The task is to find the strain along [001] under uniaxial stress that brings the mean nearest-neighbour distance of CoNi4Si10 (C2/m) to 2.2998 Å within 0.0010 Å. I use PBEsol in VASP for each run. Runs are only possible at -3, -2, -1 and 0 %.

At -2 % I obtain 2.2894 Å.

So far the value is too low. From physics, stretching a crystal usually moves its atoms apart. I therefore continue with -1 %, and the result is 2.2997 Å. This is within the tolerance, so the search ends here after two runs.